We looked for a crystal among 13 crystals that contain lutetium whose mean nearest-neighbour distance is 2.04 Å, within 0.04 Å, calculating one candidate at a time using PBEsol in CP2K.

The mean atomic mass of every candidate is already known and is listed below.

```
candidate   structure  mean atomic mass (u)
LuIn3O6            Cm                  61.5
LuCo4P2      P4_2/mnm                  67.5
LuB6            Pm-3m                  34.3
LaLu3Y2O9          Cm                  65.7
LuVO4        I4_1/amd                  48.3
LuAlO3           R-3c                  50.0
LuTl3      Cu3Au type                 197.0
LuYB4C4          P4/m                  35.5
LuGaO3           Pnma                  58.5
LuZrRu2       Heusler                 117.1
La5LuO9            R3                  67.6
LaLuS3           C2/m                  82.0
LuYO3            P3m1                  62.4
```

The choice is guided by earlier results for crystals that contain lutetium. In these, crystals with a higher mean atomic mass mostly also have a larger mean nearest-neighbour distance.

1. The search begins with LuIn3O6, which gives 2.11 Å.
2. Above the target, so the search turns to a lower mean atomic mass. For LuGaO3, with a mean atomic mass of 58.5 u, the result is 2.02 Å.

This crystal is the one we were looking for, so the search stops here.